### Search among crystals that contain strontium for a wanted Debye temperature

This search went through 11 crystals that contain strontium to find one with a Debye temperature of 196.38 K, within 9.00 K, with the Debye temperature obtained for each candidate in turn from PET-OMAD-S calculations in UPET. We started from the mean nearest-neighbour distance of the candidates, which earlier calculations had already provided, as given below.

```
candidate,structure,mean nearest-neighbour distance (Å)
BaSrPI,R3m,3.1660
SrGa2Ag3,P6/mmm,2.7897
SrH2,Pnma,2.4444
SrCaSi4,P2/c,2.5712
SrZrB4C4,P4/m,1.7486
SrZrAl2Ge2,Imm2,2.6261
Sr2HN,R-3m,2.6230
SrPb3S4,Pm-3m,2.9609
Sr5Br8Cl2,P4/n,3.0300
Sr4Te3Se,Pm-3m,3.2550
SrGa2Pt3,P6/mmm,2.6736
```

The choice of the next candidate followed earlier results for crystals that contain strontium, in which a larger mean nearest-neighbour distance was mostly accompanied by a lower Debye temperature.

The search began with Sr2HN. Its Debye temperature was calculated as 411.53 K. Because the last result was too high, Sr5Br8Cl2, with a larger mean nearest-neighbour distance of 3.0300 Å, was calculated next and gave 195.42 K. This was the crystal in question, found after two runs.